Among 9 crystals that contain magnesium, the question is which has a Young's modulus of 55.4 GPa, within 6.0 GPa. To answer it, candidates are calculated in turn with MACE-MPA-0 in MACE. For each candidate, the mean nearest-neighbour distance is already known from previous calculations:

```
candidate     structure  mean nearest-neighbour distance (Å)
CaMg4Zr           P-6m2                                3.010
MgZnCdO3           Imm2                                2.040
Mg2ZnCdCu2O6         Cm                                2.003
Mg4SiGeO8         F-43m                                1.837
MgCdCuO3           P3m1                                2.041
Mg2ZnCdS4            Pm                                2.427
MgGa2O4             R3m                                1.955
MgZn2CdSi2O8       C2/m                                1.820
Na2MgSi2O6          R-3                                1.787
```

Within crystals that contain magnesium, the Young's modulus has mostly been lower where the mean nearest-neighbour distance is larger, according to earlier results. This rule, limited to crystals that contain magnesium, steers the choice of candidates.

1. The first candidate is Mg2ZnCdCu2O6, with a Young's modulus of 72.7 GPa.
2. The value is too high. A larger mean nearest-neighbour distance should help, so MgZnCdO3 (2.040 Å) is next. Its result is 85.3 GPa.
3. The result for MgZnCdO3 moved away from the target, against the rule of thumb, so the mean nearest-neighbour distance is not all that counts. The search continues. Since the result lies above the target, we turn to a crystal with a larger mean nearest-neighbour distance. This is MgCdCuO3, at 2.041 Å, and it gives 52.8 GPa.

This crystal is the one that was looked for, so the search ends here.